Tuning the in-plane stress of TiN (rock salt) by adjusting the biaxial strain in the (001) plane

Which biaxial strain in the (001) plane gives TiN (rock salt) an in-plane stress of -8.066 GPa, within 0.800 GPa? To find out, we ran GFN1-xTB calculations in tblite 0.8.0 at several settings. Only the settings -2, -1, +1 and +2 % were available for the runs.

The initial setting is +2 %, and it gives 7.078 GPa. Because more stretching needs more tensile stress, a result that is too high tells us which side of the range to try next. We therefore choose -1 % and obtain -4.084 GPa.

A straight line through the last two runs reaches the target at about -2.1 %. The nearest available setting is -2 %, which gives -8.538 GPa. Since this matches the target of -8.066 GPa within the tolerance, no further runs are needed.

For reference, every run from the preceding steps is collected here in chronological order.

\begin{tabular}{lr}
\hline
strain (\%) & in-plane stress (GPa) \\
\hline
2 & 7.078 \\
-1 & -4.084 \\
-2 & -8.538 \\
\hline
\end{tabular}